We want to find, among 12 crystals of three elements, one with an entropy at 298 K of 35 J/(K·mol of atoms) give or take 1 J/(K·mol of atoms). Each candidate is calculated in turn using UPET with PET-OMAD-S. We already have the mean atomic mass of all candidates. Here it is:

```
candidate	mean atomic mass (u)
MgCdTe2 (Cm)	98.0
KNbS2 (P6_3/mmc)	49.0
GaIn3Sb4 (P-43m)	112.7
TiNiSb (half-Heusler)	76.1
TaAl2B6 (R-3m)	33.3
Cu6AuPt (Fm-3m)	96.7
MgCdSe2 (P3m1)	73.7
AlInP2 (R3m)	50.9
AlIn3P4 (P-4m2)	61.9
TiTaRh6 (Fm-3m)	105.8
Al3As2N (I-4m2)	40.8
Co4Si3Ge (R3)	49.1
```

For crystals of three elements, earlier calculations suggest that mean atomic mass and entropy at 298 K tend to rise together. The choice of the next candidate follows this trend.

First up is TiNiSb. The calculation gives an entropy at 298 K of 33 J/(K·mol of atoms). Since we fell short, the next choice is Cu6AuPt, with a higher mean atomic mass of 96.7 u. Its result is 35 J/(K·mol of atoms). Since the value is within the tolerance, this is the crystal the search was meant to find.